**How we set the maximum zone-centre phonon frequency without LO shift of InCuSe2 (I-42d) by changing the biaxial strain in the (110) plane**

The question was at which biaxial strain in the (110) plane the maximum zone-centre phonon frequency without LO shift of InCuSe2 (I-42d) would reach 189 cm⁻¹, within 1 cm⁻¹, and we answered it with PET-OMat-S calculations in UPET 0.3.1. Only the settings 0, +0.8, +1.6 and +2.4 % are admissible for the calculations.

At 0 %, the starting point, the calculation gave 197 cm⁻¹. That first run, at the outermost setting, gave a value that was too high. Nothing lay past it, so we went the other way to +0.8 %, and the result was 195 cm⁻¹. That step went the right way but not far enough, so we went further, to +2.4 %. It gave 189 cm⁻¹. So we had hit the target within the tolerance and stopped.